# Determination of the biaxial strain in the (001) plane giving a set mean nearest-neighbour distance for Ba2ZrSnO6 (P4/mmm)

We seek the biaxial strain in the (001) plane that brings the mean nearest-neighbour distance of Ba2ZrSnO6 (P4/mmm) to 2.260 Å, within 0.001 Å, using PET-OMat-S+D3(BJ) calculations in UPET. Runs can be made only at -0.5, 0, +0.5 and +1 %.

First result, at 0 %, is 2.257 Å.
It is known that stretching a crystal usually moves its atoms apart. With the value too low, the search moves to +1 %, which gives 2.262 Å.
The last two runs, joined by a straight line, put the target near +0.60 %. Run at +0.5 %, the closest available: 2.260 Å.
This is close enough to the target, and the search ends here after three runs.